### Finding the biaxial strain in the (001) plane that gives SrZn2Ge2 (I4/mmm) the in-plane stress we want

We run VASP with PBE on SrZn2Ge2 (I4/mmm) and change the biaxial strain in the (001) plane until the in-plane stress lands on −1.0 GPa, within 0.2 GPa. We can only run calculations at -2, -1, +1 and +2 %, so those are the settings we have to work with.

Running first at +1 %, we get 0.9 GPa. Right now we are too high. Here the physics helps: more stretching needs more tensile stress. That points us to −2 %, which gives −1.8 GPa.

The linear estimate from the last two runs puts the target at about −1.1 %. So we go to −1 %, the nearest setting we have, which gives −0.9 GPa. With −0.9 GPa at −1 %, we meet the target of −1.0 GPa and stop.